## Tuning the density of PbS (rock salt) by pressure

The aim was to find the pressure at which the density of PbS (rock salt) came to 7.874 g/cm³, within 0.020 g/cm³. The runs used PBEsol in Quantum ESPRESSO. Only a fixed set of settings was available for the simulations: 0, 1, 2 and 3 GPa.

At 0 GPa, the starting point, the result was 7.747 g/cm³.

The value so far was too low. Since pressure raises the density, the next run used 1 GPa, which gave 7.870 g/cm³. The value was within the tolerance of the target, which ended the search after two runs.